The question is at which shear strain between [0001] and [1-100] the mean nearest-neighbour distance of Sb (R-3m) reaches 2.9232 Å, within 0.0020 Å. I answered it with r2SCAN calculations in VASP 6.6.1. The set of possible settings is fixed: 0, +2.25, +4.5 and +6.75 %.

The first run, at +6.75 %, gives 2.9093 Å. The opening run was at the limit of the settings and gave too low a value. All other settings are therefore on the same side, and +4.5 % came next. It returned 2.9144 Å. The straight line through the two most recent points crosses the target at about +0.6 %. Running at 0 %, the nearest option, gives 2.9280 Å. Drawing a straight line through the last two results gives roughly +1.6 %. The next run is at +2.25 %, the nearest available setting, and gives 2.9200 Å. The target of 2.9232 Å lies between the results for the neighbouring settings 0 % and +2.25 %, but neither is within the tolerance. The closer one is +2.25 %, at 2.9200 Å. A straight line between the two results reaches the target at about +1.3 %.

Below is each run in turn, in the same order as in the text above.

```json
[
  {"strain (%)": 6.75, "mean nearest-neighbour distance (Å)": 2.9093},
  {"strain (%)": 4.5, "mean nearest-neighbour distance (Å)": 2.9144},
  {"strain (%)": 0, "mean nearest-neighbour distance (Å)": 2.9280},
  {"strain (%)": 2.25, "mean nearest-neighbour distance (Å)": 2.9200}
]
```